We want the density of ZnS (zinc blende) at 4.550 g/cm³, within 0.040 g/cm³. Calculations with Stillinger-Weber in LAMMPS 22 Jul 2025 tell us which share of Zn replaced by Cd achieves this. Here the calculation accepts only a few settings, namely 0, 25, 50, 75 and 100 %.

At 25 %, our first run yields 4.302 g/cm³. The value lies below the target. A single run gives no direction, so we add a second run at 50 %, which gives 4.533 g/cm³. The result matches 4.550 g/cm³ within the tolerance, which ends the search.